The aim is to find the share of Si replaced by Pb at which the lattice parameter b of Si3Sn (R3m) reaches 4.232 Å, within 0.040 Å. This is determined by calculations with PBE in VASP 6.6.1. Runs can be performed at 0, 16.7, 50, 83.3 and 100 %, and at no other setting.

At 100 %, the first run yields 4.908 Å.

The first run used the extreme setting at one end of the available range, and its value was already too high. Only settings on one side of it could therefore bring the value down, and the next run used 83.3 %, which gave 4.759 Å.

The linear estimate from the last two runs is about 24 %. The run is made at 16.7 %, the nearest available setting, and gives 4.206 Å.

This lies within the tolerance of the target value, and the search ends here.